Sought: the biaxial strain in the (0001) plane that gives Ta2C (CdI2 type) a minimum optical phonon frequency of 129.1 cm⁻¹ ± 0.5 cm⁻¹. Method: PBEsol. Program: VASP. Calculations are available only at -2, -1, 0, +1 and +2 %.

Starting at +2 %, the value obtained is 122.7 cm⁻¹. Run 1 was placed at a boundary setting and returned a value below the target. All remaining candidates lie on one side of it. The next run, at 0 %, returned 128.8 cm⁻¹. This satisfies the tolerance for the target value 129.1 cm⁻¹, and the search ends after two runs.